My aim was to find a crystal among 15 crystals of space group Cm that contain oxygen with a density of 3.82 g/cm³, allowing a deviation of 0.20 g/cm³. Each candidate was calculated separately with PET-OMAD-S in UPET. For every candidate the mean atomic mass was known beforehand, as shown in the table.

```
candidate       mean atomic mass (u)
Mg3ZnO4                         25.3
TaNb2VO10                       41.3
MgTaVO6                         39.1
PbGeO3                          65.6
SiGeN2O                         28.9
Zn5CdO6                         44.6
W3MoO12                         52.5
ZnCdO2                          52.4
MgZnO2                          30.4
Sc3Zn2Ga3CdO12                  37.1
Mg2In2CdSiO8                    39.1
ZrTiSnPb3O9                     68.2
Hf2N2O                          80.2
LaYSc2O6                        41.4
GaInO3                          46.5
```

I chose the next candidate based on earlier results for crystals of space group Cm that contain oxygen, where a higher mean atomic mass usually comes with a higher density.

The first candidate I calculated was ZrTiSnPb3O9, and its density came out as 8.36 g/cm³.

Since the result was above the target, I moved to a lower mean atomic mass and tried MgZnO2 (30.4 u), which gave 4.26 g/cm³.

From a linear estimate based on the last two results, the target should lie near a mean atomic mass of 26.3 u. The closest remaining candidate was Mg3ZnO4, at 25.3 u, which gave 3.53 g/cm³.

A straight line through the last two results puts the target at a mean atomic mass of about 27.3 u. Of the candidates left, SiGeN2O (28.9 u) comes nearest, and it gave 3.75 g/cm³.

This crystal matches the target of 3.82 g/cm³ within the tolerance, which ended my search.